Setting the biaxial strain in the (0001) plane to obtain a given in-plane stress for NaNO3 (R-3c)

To find where the in-plane stress of NaNO3 (R-3c) equals -1.73 GPa within 0.20 GPa, we vary the biaxial strain in the (0001) plane and calculate each setting with PBEsol in VASP 6.6.1. We compute this quantity only at -2.4, -1.2, +1.2 and +2.4 %.

At +2.4 %, the calculation yields 1.45 GPa. So far the value is too high. The known trend that more stretching needs more tensile stress points toward +1.2 %, and the run there produces 0.74 GPa. A linear estimate from the last two runs puts the target near -3.0 %, so we run at -2.4 %, the closest available setting, and obtain -1.61 GPa. With this value inside the tolerance around the target of -1.73 GPa, the search concludes.